**Locating the pressure at which B6PN5 (R32) attains a given effective electron mass**

This section reports on a search for the pressure at which B6PN5 (R32) attains an effective electron mass of 1.08 mₑ, with a tolerance of 0.02 mₑ. All runs use GFN1-xTB in tblite. Runs are possible at 0, 1, 2 and 4 GPa and at no other settings.

The initial run was made at 0 GPa and produced 1.45 mₑ. The first run used the setting at one end of the range, and its value came out too high. That leaves only the settings on one side, so 1 GPa is tried next. It gives 1.30 mₑ. On a straight-line estimate through the last two results, the target lies at about 2.5 GPa. The next run was therefore made at 2 GPa, the nearest possible setting, and gave 1.20 mₑ. A straight line through the last two runs reaches the target at about 3.2 GPa. The nearest available setting is 4 GPa, which gave 1.07 mₑ. The tolerance is met, and the search is accordingly closed.